To find the share of Ge replaced by Si at which Ge (R-3) has a volume per atom of 20.936 Å³ (within 0.100 Å³), calculations were run with Tersoff using LAMMPS 22 Jul 2025. The settings covered by the runs are 0, 12.5, 50, 87.5 and 100 %. No other settings can be checked with this data.

A first run is made at 100 %. It gives 18.193 Å³. The first run used a setting at one end of the available range, and its value came out too low. Only settings on one side of it remain, so the next run uses 50 %. It gives 19.496 Å³. The last step went the right way but not far enough, so the next run is at 12.5 %, further on. It gives 20.621 Å³. The last two runs define a straight line that meets the target at about 2 %. The nearest setting available is 0 %, where the calculation gives 20.924 Å³. This meets the target of 20.936 Å³ within the tolerance. The search took four runs in total.